**Finding the biaxial strain in the (001) plane at which AlIn2BN4 (I-4) reaches a target mean nearest-neighbour distance**

The task is to find the biaxial strain in the (001) plane at which AlIn2BN4 (I-4) has a mean nearest-neighbour distance of 1.776 Å, to within 0.001 Å. Each run uses PET-MAD-S 1.6 in UPET. Runs can only be done at -2, -1, 0, +1 and +2 %. Nothing in between is available.

A first run at 0 % gives a value of 1.785 Å. We know that stretching a crystal usually moves its atoms apart. With the value so far too high, the next setting to try is -1 %. It gives 1.780 Å. Joining the last two results by a straight line gives about -1.8 % for the target. At -2 %, the nearest setting, the result is 1.775 Å. The target of 1.776 Å is met within the tolerance, and the search finishes after three runs.